In this example we had 12 films with (10-10) faces that contain nitrogen and wanted to find one with a density of states near the Fermi level of 0.40 states/eV per atom, within 0.02 states/eV per atom. We calculated the density of states near the Fermi level with r2SCAN in VASP, one candidate at a time.

Earlier calculations had given us the mean nearest-neighbour distance for each candidate. The table below lists them.

| candidate | crystal structure | film | mean nearest-neighbour distance (Å) |
|---|---|---|---|
| ZrTi2N3(10-10) | P-3m1 | 10.6 Å | 2.055 |
| NbN(10-10) | NiAs type | 10.2 Å | 2.170 |
| Nb6C5N(10-10) | P-31m | 4.6 Å | 2.064 |
| TiMoN2(10-10) | P-3m1 | 4.9 Å | 2.037 |
| ZrVN2(10-10) | R-3m | 4.5 Å | 1.977 |
| HfTiN2(10-10) | P-3m1 | 6.2 Å | 2.034 |
| TaN(10-10) | P-62m | 16.5 Å | 2.084 |
| Ta5NbN6(10-10) | P-62m | 4.5 Å | 1.999 |
| HfN(10-10) | NiAs type | 8.1 Å | 2.206 |
| ZrV2N3(10-10) | P-3m1 | 7.8 Å | 1.978 |
| HfTi2CN2(10-10) | P-3m1 | 5.4 Å | 1.966 |
| VMoN2(10-10) | P-3m1 | 4.8 Å | 2.021 |

Our choice was guided by earlier results for films with (10-10) faces that contain nitrogen. In those, a larger mean nearest-neighbour distance had mostly come with a lower density of states near the Fermi level.

The first candidate was Nb6C5N(10-10), and its density of states near the Fermi level came out as 0.90 states/eV per atom.

Since the value was too high, the next candidate needed a larger mean nearest-neighbour distance. We took HfN(10-10) (2.206 Å), which gave 0.32 states/eV per atom.

From a linear estimate through the last two points, the target lay near a mean nearest-neighbour distance of 2.186 Å. The nearest candidate left was NbN(10-10), with 2.170 Å. Its result was 0.39 states/eV per atom.

This was the crystal we had been looking for, so the search stopped here.